**Which of the indium-doped crystals that contain germanium had the change in volume per atom we wanted**

The search ran over 17 indium-doped crystals that contain germanium, looking for a change in volume per atom of 1.83 % within 0.10 %. Candidates were calculated one after another with PET-OMat-S in UPET 0.3.1. Earlier calculations had already given us the distance to the site's neighbours of all the candidates. They are listed here.

| candidate | crystal structure | defect | mean distance to neighbours (Å) |
|---|---|---|---|
| Si2GeN4 | Cc | In-doped, cell of 28 atoms | 2.074 |
| GeSn | P3m1 | In-doped, cell of 24 atoms | 2.755 |
| Zn3Si2GeN6 | P31m | In-doped, cell of 36 atoms | 2.165 |
| SiGe | P3m1 | In-doped, cell of 36 atoms | 2.594 |
| Co4Si3Ge | R3 | In-doped, cell of 32 atoms | 2.663 |
| Ge3N4 | P6_3/m | In-doped, cell of 28 atoms | 2.061 |
| Sc4Ge3 | I-43d | In-doped, cell of 28 atoms | 2.966 |
| Si4Ge | Imma | In-doped, cell of 30 atoms | 2.552 |
| Si3GeO8 | P2/m | In-doped, cell of 48 atoms | 2.074 |
| Si4GeSn | Cm | In-doped, cell of 36 atoms | 2.640 |
| LaAl2Ge2 | P-3m1 | In-doped, cell of 30 atoms | 2.711 |
| SiGe5Sn2 | P3m1 | In-doped, cell of 32 atoms | 2.607 |
| Ti3TaSi3Ge | Pmm2 | In-doped, cell of 32 atoms | 2.885 |
| Si3GeSnC3 | P3m1 | In-doped, cell of 32 atoms | 2.804 |
| Ge4SeS3 | Cm | In-doped, cell of 32 atoms | 2.890 |
| Si2GeO6 | C2 | In-doped, cell of 36 atoms | 2.024 |
| LaMn2Ge2 | I4/mmm | In-doped, cell of 25 atoms | 2.619 |

For indium-doped crystals that contain germanium, earlier results suggested that when the distance to the site's neighbours was larger, the change in volume per atom was mostly smaller. That steered the choice. First up was In-doped SiGe5Sn2. Its change in volume per atom was -0.13 %. To bring the value up, the next pick had a smaller distance to the site's neighbours. It was In-doped Si3GeO8, whose distance to the site's neighbours was 2.074 Å, and the result was 4.15 %. To bring the value down, the next pick had a larger distance to the site's neighbours. It was In-doped SiGe, whose distance to the site's neighbours was 2.594 Å, and the result was 1.70 %. The linear estimate from the last two results gave a distance to the site's neighbours of about 2.566 Å for the target. Nearest among the rest was In-doped Si4Ge, at 2.552 Å, with a result of 1.77 %. So this was the crystal we had been looking for.